Aim of this experiment: find, among 15 crystals that contain zinc, one with a minimum direct gap of 4.61 eV (tolerance 0.10 eV). Method: TASK in VASP 6.6.1, one candidate after the other. The crystal structures had been relaxed with HSE06 before these calculations.

For every candidate, the mean atomic mass is known beforehand. It is given in the following table.

| candidate | structure | mean atomic mass (u) |
|---|---|---|
| MgZn3Se4 | Cm | 67 |
| Mg5ZnO6 | P-6m2 | 24 |
| SrZnAsF | P4/nmm | 62 |
| Zn6SeS5 | P-62m | 53 |
| Mg4ZnHgAs4 | P3m1 | 66 |
| ZnTe | P6_422 | 96 |
| ZnO | rock salt | 41 |
| ZnCdSi2As4 | I-4 | 67 |
| ZnAlNO | Pmc2_1 | 31 |
| ZnAl4As4Se | R3m | 55 |
| ZnMoO4 | P2/c | 38 |
| ZnPb4Te5 | C2/m | 153 |
| ZnS | P6_3mc | 49 |
| InGaZnO4 | R3m | 45 |
| MgZnSe2 | R3m | 62 |

Among crystals that contain zinc, a higher mean atomic mass mostly goes with a smaller minimum direct gap, as earlier results show. We use this to choose which candidate to calculate. We begin with ZnPb4Te5. Result: 1.37 eV. That is too low, so a crystal with a lower mean atomic mass is next: SrZnAsF, with a mean atomic mass of 62 u. It gives 1.60 eV. Too low. The next candidate should have a lower mean atomic mass, so we take Mg5ZnO6, whose mean atomic mass is 24 u. Result: 4.65 eV. Mg5ZnO6 meets the target of 4.61 eV with 4.65 eV. The search took three runs.